Finding the biaxial strain in the (100) plane that gives ZnWO4 (P2/c) a chosen mean nearest-neighbour distance

For ZnWO4 (P2/c), the mean nearest-neighbour distance should reach 1.8754 Å, give or take 0.0005 Å. The setting varied is the biaxial strain in the (100) plane, and each run uses PBE in CP2K. Runs are available only at the following settings: -2, -1, 0, +1 and +2 %.

The search starts at 0 %, which gives 1.8779 Å.

So far the result is too high. It is known that stretching a crystal usually moves its atoms apart, which points the search toward -1 %. That run gives 1.8751 Å.

That falls within the tolerance, which completes the search in two runs.

An interpolation between the runs puts the point of exactly 1.8754 Å at about -0.89 %.